# A search among films with (110) faces that contain nitrogen for a prescribed surface energy

Using SevenNet at the SevenNet-0 level, we calculate the surface energy of 13 films with (110) faces that contain nitrogen one at a time until a value of 0.90 J/m², within 0.06 J/m², is found.

For each candidate, the mean nearest-neighbour distance is already available from earlier calculations and is reported below.

| candidate | crystal structure | film | mean nearest-neighbour distance (Å) |
|---|---|---|---|
| BN(110) | zinc blende | 9.0 Å | 1.5187 |
| HfTi2N2O(110) | I4mm | 6.5 Å | 2.0788 |
| AlN(110) | zinc blende | 7.7 Å | 1.8537 |
| Y2Sc2InN5(110) | I4/mmm | 7.1 Å | 2.2717 |
| YScInN3(110) | I4mm | 7.1 Å | 2.2723 |
| Sc4AlN5(110) | C2/m | 8.8 Å | 2.0365 |
| ZrTiCN(110) | P4/mmm | 9.0 Å | 2.1269 |
| TiMoN(110) | I4_1md | 7.4 Å | 2.0180 |
| Zr2HfCN2(110) | I4mm | 6.9 Å | 2.2515 |
| GaN(110) | zinc blende | 9.5 Å | 1.9243 |
| Nb4CrN5(110) | I4/mmm | 8.6 Å | 2.0855 |
| TiCrN2(110) | P4/mmm | 4.2 Å | 1.8984 |
| Sc3Al2N5(110) | I4/mmm | 6.5 Å | 2.0669 |

Among films with (110) faces that contain nitrogen, previous calculations show that a larger mean nearest-neighbour distance generally accompanies a lower surface energy. The selection is informed by this correlation.

We begin with BN(110), for which the surface energy is 2.63 J/m².

With the value too high, a larger mean nearest-neighbour distance is sought, and Nb4CrN5(110) (2.0855 Å) is selected. It returns 0.97 J/m².

A straight line through the last two results places the target at a mean nearest-neighbour distance of about 2.1094 Å. Of the remaining candidates, ZrTiCN(110) (2.1269 Å) comes closest and gives 1.25 J/m².

ZrTiCN(110) does not follow the expected trend, as its result lies further from the target. Evidently the mean nearest-neighbour distance is not decisive on its own, and further candidates are calculated. Since the result lies above the target, the next candidate should have a larger mean nearest-neighbour distance. The choice is Zr2HfCN2(110) (2.2515 Å), giving 1.38 J/m².

With Zr2HfCN2(110), the result diverges from the target despite the rule of thumb, suggesting that factors other than the mean nearest-neighbour distance also play a role. The search goes on. With the value too high, a larger mean nearest-neighbour distance is sought, and YScInN3(110) (2.2723 Å) is selected. It returns 0.83 J/m².

With the value too low, a smaller mean nearest-neighbour distance is sought, and Y2Sc2InN5(110) (2.2717 Å) is selected. It returns 0.88 J/m².

The target is reproduced within the tolerance, and this crystal is accordingly selected.